The lattice parameter c of TiTaW2Si4 (Pmm2) as a function of share of Si replaced by Zn: locating the target

We want the share of Si replaced by Zn at which the lattice parameter c of TiTaW2Si4 (Pmm2) comes to 5.181 Å, give or take 0.007 Å, and we are finding it with PBE in VASP 6.6.1. For now, the set of settings we can run is limited to 0, 6.25, 12.5 and 25 %.

Starting from 12.5 %, we get 5.153 Å.
Since the value is too low and one run can't show the direction, we checked 0 % as well, which gives 5.211 Å.
From the last two points, a straight line hits the target at roughly 6.5 %. The closest setting on offer is 6.25 %, with a result of 5.179 Å.
We are now within the tolerance of the target, so no further runs are needed. In total the search took three runs.